At which biaxial strain in its plane does the mean nearest-neighbour distance of ScGe2SbS5 (single layer) come to 2.6638 Å, within 0.0006 Å? This was determined from MACE-MPA-0 calculations in MACE 0.3.16. Calculations can be carried out at 0, +0.5, +1 and +1.5 % only.

A first calculation was made at 0 %, giving 2.6508 Å. The value so far is too low. Since stretching a crystal usually moves its atoms apart, the next run uses +0.5 %, which gives 2.6551 Å. A straight line through the last two runs reaches the target at about +1.51 %. The nearest available setting is +1.5 %, which gives 2.6635 Å. The result is close enough to the target of 2.6638 Å, and three runs were needed in total.